For Bi2S3 (single layer), the biaxial strain in its plane is varied until the minimum direct gap equals 1.353 eV within 0.008 eV. Each run uses PBEsol in FLEUR. All calculations start from structures relaxed earlier with r2SCAN. The settings at which a run can be performed are -2, -1, 0, +1 and +2 %, and no intermediate values are available.

Starting point: 0 %, with a result of 1.433 eV.

Above target. To find the direction, the next run is made at +1 %, which gives 1.393 eV.

Fitting a straight line to the last two results puts the target near +2.0 %. The run is made at +2 %, the nearest available setting, and gives 1.349 eV.

With this result inside the tolerance of the target, the search is complete.

The table that follows summarizes every run, in the order in which it was made.

```
strain (%)  minimum direct gap (eV)
0                             1.433
1                             1.393
2                             1.349
```